**Tuning the lattice parameter a of CuCSN (R3m) through the share of Cu replaced by Ag**

The question is at which share of Cu replaced by Ag the lattice parameter a of CuCSN (R3m) reaches 4.1911 Å, within 0.0200 Å. It is answered by HSE03 calculations in the unnamed code. Runs may be carried out at 0, 33.3, 66.7 and 100 %, and at no other settings.

At 0 %, a value of 3.8923 Å is found in the first run. Too low a value was returned by the first run, made at an extreme setting. This left settings on a single side, of which 33.3 % was taken next. It gave 4.0369 Å. The linear estimate from the last two runs is about 69 %. At 66.7 %, the closest setting available, 4.1890 Å is obtained. The target of 4.1911 Å is met at 66.7 %, with 4.1890 Å. Three runs were needed.

The runs are summarised below in the order in which they were made.

| share replaced (%) | a (Å) |
|---|---|
| 0 | 3.8923 |
| 33.3 | 4.0369 |
| 66.7 | 4.1890 |